## A worked search through crystals that contain tellurium for a given density

Among 10 crystals that contain tellurium, the one with a density of 5.3 g/cm³ is to be found, to within 0.1 g/cm³. The candidates are calculated one at a time in VASP 6.6.1 with PBE+D3.

For all candidates, the mean atomic mass is known in advance. It is given in the table below.

\begin{tabular}{lr}
\hline
candidate & mean atomic mass (u) \\
\hline
Zn4Te2SeS (Pmm2) & 78.47 \\
BiSbTe3 (R3m) & 142.71 \\
Ga3Te4 (Fd-3m) & 102.80 \\
MgTe (rock salt) & 75.95 \\
CdTe (wurtzite) & 120.00 \\
ZnCd3Te4 (P-43m) & 114.13 \\
InTe (rock salt) & 121.21 \\
CdHgTeSe (Pmm2) & 129.89 \\
LiSbTe2 (R-3m) & 95.97 \\
Bi2Te (P-3m1) & 181.85 \\
\hline
\end{tabular}

The choice of candidates can be guided by earlier results for crystals that contain tellurium. In those, the density was mostly higher when the mean atomic mass was higher.

To begin with, the density of Ga3Te4 is calculated. It is 5.9 g/cm³.

This result is too high, so a crystal with a lower mean atomic mass is chosen next: Zn4Te2SeS, whose mean atomic mass is 78.47 u. It gives 5.3 g/cm³.

The target, 5.3 g/cm³, is met within the tolerance, so the search ends with this crystal after two runs.